At which pressure does the lattice parameter a of Pt4SiGe (C2/m) reach 7.227 Å, within 0.004 Å? We answer this with PBEsol calculations in the unnamed code. The available settings are 0, 1.5, 3 and 6 GPa. No other settings can be run.

We start at 0 GPa. The result is 7.270 Å. The value so far is too high. Since pressure usually shortens the lattice parameters, the next setting is 1.5 GPa. It gives 7.248 Å. A linear estimate from the last two runs puts the target near 2.9 GPa. We run at 3 GPa, the closest setting, and get 7.226 Å. The result meets the target of 7.227 Å within the tolerance. The search ends after three runs.